Using VASP 6.6.1 with PBEsol, runs at several settings were made to find the pressure at which the electronic permittivity of Cs2TeCl6 (Fm-3m) is 3.407, within 0.030. Only the settings 0, 1, 2 and 3 GPa were available for the runs.

The search begins at 1 GPa, where the result is 3.664. This is too high, and one run alone does not show which way to go, so a second run was made at 3 GPa, which gives 4.029. Drawing a straight line through the last two results, the target would be reached at about -0.4 GPa. The closest setting available is 0 GPa, and it gives 3.399. This meets the target of 3.407 within the tolerance, which brought the search to an end.